It is to be found which of 12 crystals of three elements reaches a Debye temperature of 406 K to within 20 K. For this, PBE calculations in GPAW are run on one candidate at a time.

The following table lists the volume per atom of the candidates, taken from earlier calculations.

| candidate | structure | volume per atom (Å³) |
|---|---|---|
| In2BP3 | I-4m2 | 20.711 |
| HgCdSe2 | P-4m2 | 30.197 |
| BaAuBi | P6_3/mmc | 33.925 |
| Si6GeSn | R3m | 22.533 |
| CdSnS3 | R-3 | 22.862 |
| Al4PN3 | P-43m | 12.913 |
| PbAs2O6 | P-31m | 13.264 |
| Al4As3P | Pm | 23.709 |
| B2PN | R3m | 8.877 |
| BaCd2Sb2 | P-3m1 | 33.239 |
| RbGeBr3 | cubic perovskite | 34.454 |
| Hf2NiRu | Heusler | 16.757 |

Earlier results for crystals of three elements show that those with a larger volume per atom mostly have a lower Debye temperature. This trend is used to guide the choice of candidates.

A first calculation was made for B2PN, giving 1211 K. That is too high, so the next candidate should have a larger volume per atom: HgCdSe2, with a volume per atom of 30.197 Å³. It gives 160 K. A straight line through the last two results puts the target at a volume per atom of about 25.207 Å³. Of the remaining candidates, Al4As3P comes nearest (23.709 Å³), and it gave 392 K. With this result, the crystal sought is identified, and the search is stopped.